The task was to determine at which biaxial strain in the (001) plane GeSnO4 (P2_1/c) has an effective hole mass of 1.55 mₑ to within 0.01 mₑ. I answered it with revPBE+D3 runs in SIESTA 5.4.2. Before these calculations, I relaxed all structures with PBE. Only the settings -0.5, 0, +0.5 and +1 % are open to me for calculations.

Starting point: 0 %, result 1.57 mₑ.

The value is above the target. To find the direction, I tried +0.5 %, which gave 1.59 mₑ.

From a straight line through the last two runs I expected the target near -0.50 %. The run at -0.5 %, the nearest setting, gave 1.55 mₑ.

The result lies within the tolerance of the target, so no further runs are needed.